Finding the pressure that gives Li2HfPbSe4 (Pmm2) its wanted volume per atom

Calculations with PBEsol in Quantum ESPRESSO tell us at which pressure the volume per atom of Li2HfPbSe4 (Pmm2) equals 21.211 Å³ within 0.080 Å³. The available runs use 0, 1, 2 and 3 GPa, and nothing lies in between.

The search begins at 0 GPa, which gives 22.863 Å³. So far the value is too high. We know that pressure lowers the volume per atom. This points to 1 GPa as the next setting, and it yields 22.239 Å³.

The last two runs, joined by a straight line, point to about 2.6 GPa. At 3 GPa, the nearest available setting, we find 21.235 Å³. That is close enough to the target of 21.211 Å³, and the search ends here.